Using RPBE in SIESTA 5.4.2, we search for the share of Bi replaced by Sb that gives Pd3Bi2Se2 (C2/m) a volume per atom of 22.496 Å³, within 0.060 Å³. Calculations were possible only at 0, 25, 50, 75 and 100 %.

The first run, at 100 %, gives 22.250 Å³. With the first run at an extreme setting and its value too low, every remaining setting lies on one side of it. Of these, we take 75 % next, and it gives 22.511 Å³. With this result inside the tolerance, we can stop the search.